For MgGeN2 (P3m1), the biaxial strain in the (0001) plane that gives a volume per atom of 12.013 Å³, within 0.020 Å³, is sought with PBEsol calculations in VASP 6.6.1. Available settings for runs: -0.5, 0, +0.5 and +1 %, and none in between.

At 0 %, the result is 11.972 Å³. The value so far is too low. Since stretching a crystal usually gives it more volume, the next run uses +1 %, which gives 12.153 Å³. The results at 0 % and +1 % bracket the target. At +0.5 %, between them, the result is 12.062 Å³. No setting meets the target of 12.013 Å³. It lies between the results of the neighbouring settings 0 % and +0.5 %, but neither is within tolerance. The closest is 0 %, at 11.972 Å³. A straight line between the two results reaches the target at about +0.23 %.